### Selection of a crystal by minimum direct gap from crystals that contain zinc

The aim is to find, among 14 crystals that contain zinc, one with a minimum direct gap of 1.54 eV, within 0.10 eV. Candidates are calculated one after the other with LDA in Quantum ESPRESSO 7.5. The structures used here come from a prior relaxation with PBE. The following table gives the mean atomic mass of each candidate, known before the search.

| candidate | structure | mean atomic mass (u) |
|---|---|---|
| Mg5ZnO6 | P2/m | 24 |
| CaZnCdS3 | P3m1 | 52 |
| Mg2ZnS3 | P3m1 | 35 |
| MgZn5O6 | P3m1 | 37 |
| Zn3Cd2TeSe4 | Imm2 | 86 |
| MgZnO2 | R-3m | 30 |
| ZnSO4 | F-43m | 27 |
| Cs2ZrZn3F12 | R-3m | 43 |
| Li6ZnCl8 | Fm-3m | 26 |
| ZnTe | zinc blende | 96 |
| ZnCdTeSe | R3m | 96 |
| Zn4HgS5 | I-4m2 | 62 |
| ZnS | P3m1 | 49 |
| MgZnO2 | P3m1 | 30 |

For crystals that contain zinc, earlier results link a higher mean atomic mass to a smaller minimum direct gap in most cases. Candidates are chosen with this in mind.

The first candidate is Zn4HgS5. Its minimum direct gap comes out as 0.93 eV. The result falls short of the target. Next comes ZnS, whose mean atomic mass is lower at 49 u. Result: 1.76 eV. Linear estimate from the last two results: a mean atomic mass of about 52 u. The closest remaining candidate is CaZnCdS3, at 52 u. Result: 1.28 eV. Outcome: no crystal found. Taken together, the results and the search rule put the expected mean atomic mass between 49 u and 52 u. None of the candidates not yet computed falls in this interval. Closest value obtained: 1.76 eV, for ZnS.